The aim is to find which of 10 crystals of space group Imm2 has a maximum zone-centre phonon frequency without LO shift of 192.0 cm⁻¹, to within 10.0 cm⁻¹. The maximum zone-centre phonon frequency without LO shift is calculated with PET-MAD-S 1.6 in UPET 0.3.1, one candidate at a time.

Values of the bulk modulus for all candidates, obtained in earlier calculations, are collected in the table below.

```
candidate   bulk modulus (GPa)
Zn3Cd4Te7                 41.0
In3SbAsP                  54.0
Hf3Ge3N8                 182.4
Ga3AsPN                   97.4
Ti2NbCN2                 259.0
Si7GeSn2                  73.3
Al2Ga2InP5                76.1
TiTaS2                   156.6
Al3SbAsP                  64.2
Ga3SbAsP                  62.0
```

Among crystals of space group Imm2, a higher bulk modulus has mostly gone with a higher maximum zone-centre phonon frequency without LO shift in earlier results, and the choice of candidates is guided by this.

1. For Ga3SbAsP, the first candidate, the maximum zone-centre phonon frequency without LO shift comes out at 335.4 cm⁻¹.
2. This is too high, so the next candidate has a lower bulk modulus: Zn3Cd4Te7, with 41.0 GPa. It gives 185.4 cm⁻¹.

This is the crystal sought, as its value is close enough to 192.0 cm⁻¹.